Runs with LDA in SIESTA are used to pin down the biaxial strain in the (11-20) plane at which the mean nearest-neighbour distance of Al2SbAs (R3m) equals 2.5025 Å, to within 0.0020 Å. For reference, the available settings are -1, 0, +1 and +2 %, and no others.

The first run, at +1 %, gives 2.5139 Å.

0 % was chosen next because stretching a crystal usually moves its atoms apart and the last value was too high. It comes out at 2.5030 Å.

Inside the tolerance, so no further runs are needed. Two runs in all.